The aim here is to identify, among 11 crystals that contain selenium, a crystal whose minimum direct gap equals 0.87 eV within 0.10 eV. Candidates are calculated one after another with PW91 in GPAW. The crystal structures had been relaxed beforehand with PBEsol.

The following table lists the candidates together with their known mean atomic mass.

| candidate | mean atomic mass (u) |
|---|---|
| Ge2Se3S (C2) | 69 |
| ZnCd2SeS2 (Imm2) | 72 |
| GaAgTeSe (Cc) | 96 |
| Cd4SeS3 (P-43m) | 78 |
| Mg6Te2SeS3 (P3m1) | 48 |
| Sc2GeTe3Se (Imm2) | 89 |
| HfTiSe2S2 (C2) | 75 |
| Li2Se (antifluorite) | 31 |
| MgH2SeO5 (C2/c) | 21 |
| Li2Ga2Te3Se (Fmm2) | 77 |
| Zn2TeSe (R3m) | 84 |

In earlier results for crystals that contain selenium, the mean atomic mass and the minimum direct gap mostly move in opposite directions, those with a higher mean atomic mass having a smaller minimum direct gap. This serves as a guide to the choice.

The first candidate is Mg6Te2SeS3, for which the minimum direct gap comes out as 1.49 eV. Being too high, this value points to a crystal with a higher mean atomic mass. Ge2Se3S, with 69 u, is calculated next and gives 1.68 eV. Against the expected tendency, Ge2Se3S lies further from the target than before. The mean atomic mass evidently does not determine the outcome on its own, and the search proceeds. Since the value exceeds the target, the next candidate should have a higher mean atomic mass. The choice falls on Zn2TeSe (84 u), which gives 0.57 eV. The last two results, joined by a straight line, point to a mean atomic mass of about 80 u. This is best matched among the remaining candidates by Cd4SeS3 (78 u), for which the value is 0.92 eV. The result matches the target of 0.87 eV, so this crystal is the one sought.